The biaxial strain in the (0001) plane at which the strain normal to the plane of ScAlO3 (R3c) reaches 1.243 %, within 0.100 %, was determined by calculations with PBEsol in Quantum ESPRESSO 7.5. Runs can only be carried out at the following settings: -1.6, -0.8, +0.8 and +1.6 %.

At +0.8 %, the first run gave -0.619 %.
The run so far gave a value that is too low, and a crystal that is stretched in a plane usually gets thinner across it. This points towards -0.8 %, which was run next and gave 0.640 %.
A straight line through the last two results gives about -1.57 % for the target. The nearest available setting is -1.6 %, which gave 1.302 %.
This lies within the tolerance, and the search was stopped after three runs.